Using PET-OMAD-S in UPET, we determine at which pressure the heat capacity at 300 K of LiNbO3 (R3c) comes to 18.6 J/(K·mol of atoms), within 0.1 J/(K·mol of atoms). The runs were limited to 0, 4, 8 and 16 GPa, and any answer has to be chosen from among these settings.

Run one is made at 0 GPa. It gives 19.4 J/(K·mol of atoms).

The search began at one boundary of the settings, where the value proved too high. Moving to the only side left, it tries 4 GPa and finds 19.0 J/(K·mol of atoms).

A straight line through the last two runs reaches the target at about 8.0 GPa. The nearest available setting is 8 GPa, which gives 18.6 J/(K·mol of atoms).

Since this lies within the tolerance, the search is finished.